We searched for the biaxial strain in the (001) plane that brought the density of TiO2 (P4_2/mnm) to 4.42 g/cm³, to within 0.01 g/cm³, using PBEsol calculations in GPAW. Only a fixed set of settings was available for the simulations: -3, -2, -1 and 0 %.

At 0 %, the starting point, the result was 4.26 g/cm³. With the current value too low, the search drew on a basic fact: stretching a crystal usually lowers its density. Following it, the next run was made at −2 % and gave 4.37 g/cm³.

According to a linear estimate from the last two points, the target lay at about −2.9 %. The run at −3 %, the nearest setting, gave 4.42 g/cm³. That was close enough to 4.42 g/cm³, and the search ended after three runs.